My aim was a crystal with a formation energy of -2.4429 eV/atom, within 0.0800 eV/atom, chosen from 12 crystals that contain vanadium. I calculated each candidate's formation energy in turn with PBE in Quantum ESPRESSO 7.5.

Before choosing, it helps to look at the mean nearest-neighbour distance of the candidates, which earlier calculations have already supplied. The table below gathers them.

\begin{tabular}{lrr}
\hline
candidate & structure & mean nearest-neighbour distance (Å) \\
\hline
Li2TaVO6 & P4/m & 1.987 \\
TaVC2 & P4/mmm & 2.167 \\
HfVAlC & P-3m1 & 2.307 \\
Ta2VN3 & P-6m2 & 2.171 \\
MgV2SnO8 & Amm2 & 1.859 \\
V3In3N8 & P-6 & 1.857 \\
VMoAs2 & P3m1 & 2.520 \\
HfVMoC2 & R3m & 2.133 \\
VMo3Si4Ge4 & Imm2 & 2.623 \\
Li4VMnCo2P4 & I-42m & 2.385 \\
TiVO4 & Pc & 1.848 \\
Li3VO4 & Pmn2\_1 & 1.820 \\
\hline
\end{tabular}

For crystals that contain vanadium, earlier results show a clear tendency: a larger mean nearest-neighbour distance mostly comes with a higher formation energy. I let this guide the choice.

The first candidate is Ta2VN3, and its formation energy comes out as -1.1281 eV/atom. The result is above the target, so I picked Li3VO4, whose mean nearest-neighbour distance is smaller at 1.820 Å. It gives -2.3988 eV/atom. That meets the target of -2.4429 eV/atom, so this crystal is the one.